PBE calculations in GPAW, one candidate at a time, are used to find which of 17 crystals that contain magnesium has a band gap of 1.5 eV to within 0.1 eV.

Each candidate's mean nearest-neighbour distance is already known from earlier calculations, as listed below.

| candidate | structure | mean nearest-neighbour distance (Å) |
|---|---|---|
| Mg4ZrSiO8 | C2/m | 1.919 |
| LiMgPd2 | Heusler | 2.685 |
| MgTa2O6 | P4_2/mnm | 2.007 |
| MgCu2Se2 | P-4m2 | 2.546 |
| Ca3MgF8 | Cmmm | 2.271 |
| Mg2HfTiO6 | R3m | 1.946 |
| MgHgTeSe | R3m | 2.679 |
| MgZnIn4O8 | F-43m | 2.095 |
| MgCuPCl | P4/mmm | 2.449 |
| Mg2SeS | R3m | 2.498 |
| MgCo6P4 | P-6m2 | 2.282 |
| CaMg4Sc | P-6m2 | 3.125 |
| Mg7Ta | Fm-3m | 3.098 |
| Li2MgSn | Heusler | 2.896 |
| Mg2TeS | P4/mmm | 2.808 |
| MgZn2Se2S | I-4m2 | 2.451 |
| Mg2ZnTe2S | P3m1 | 2.601 |

In earlier results for crystals that contain magnesium, mean nearest-neighbour distance and band gap mostly move in opposite directions: a larger mean nearest-neighbour distance goes with a smaller band gap. The next candidate is chosen on that basis.

1. The search starts at Mg2HfTiO6, which gives a band gap of 2.1 eV.
2. Above target. Next is MgZnIn4O8, with a larger mean nearest-neighbour distance of 2.095 Å: 1.5 eV.

The search ends with MgZnIn4O8 at 1.5 eV. Target 1.5 eV, two runs in total.